# Looking through point defects in crystals that contain lead for a given maximum gap near the Fermi level

I am looking for a crystal among 16 point defects in crystals that contain lead whose maximum gap near the Fermi level is 2.999 eV, within 0.100 eV. Each candidate is calculated in turn with r2SCAN in VASP.

The distance to the site's neighbours of each candidate is known from earlier calculations and is listed below.

| candidate | crystal structure | defect | mean distance to neighbours (Å) |
|---|---|---|---|
| Si2PbC3 | P3m1 | 5.56% B | 1.99 |
| Si4PbC5 | I-4 | 20% N | 1.95 |
| TiSnPb2O6 | R3m | In-doped, cell of 30 atoms | 2.27 |
| Li2GePbS4 | I-42m | Sb-doped, cell of 32 atoms | 2.46 |
| TaAlPb2O6 | Pmm2 | 16.7% F | 2.06 |
| WPbO4 | P2_13 | V-doped, cell of 24 atoms | 1.72 |
| PbGeO3 | cubic perovskite | 25% Ga | 2.64 |
| Pb5SeS4 | Immm | 12.5% P | 2.91 |
| Ca3PbO | Pm-3m | N-doped, cell of 35 atoms | 2.39 |
| GaPbBO4 | Pnma | Si-doped, cell of 28 atoms | 1.82 |
| PbO | – | 6.25% Al, sheet | 1.77 |
| PbTe | rock salt | Sb-doped, cell of 32 atoms | 3.18 |
| Pb4Se3S | P4/mmm | Cl-doped, cell of 32 atoms | 3.17 |
| Rb2PbCl6 | Fm-3m | Zr-doped, cell of 36 atoms | 2.47 |
| CdPb3S4 | Pmmm | 16.7% Sb | 2.81 |
| Ba2HfPbO6 | Fm-3m | Sb-doped, cell of 40 atoms | 2.03 |

For point defects in crystals that contain lead, those whose distance to the site's neighbours is larger have mostly had a maximum gap near the Fermi level that is smaller, according to earlier results. That guides which candidate comes next.

Sb-doped Ba2HfPbO6 is calculated first and gives 2.464 eV. Below target. The next choice is Si-doped GaPbBO4, with a smaller distance to the site's neighbours of 1.82 Å, giving 2.748 eV. The result is below the target. I turn to a crystal with a smaller distance to the site's neighbours, V-doped WPbO4 (1.72 Å), which gives 3.845 eV. A straight line through the last two results puts the target at a distance to the site's neighbours of about 1.80 Å. Of those left, PbO with 6.25% Al comes nearest (1.77 Å). It gives 2.984 eV. With this, the crystal that meets the target of 2.999 eV is found, and the search ends.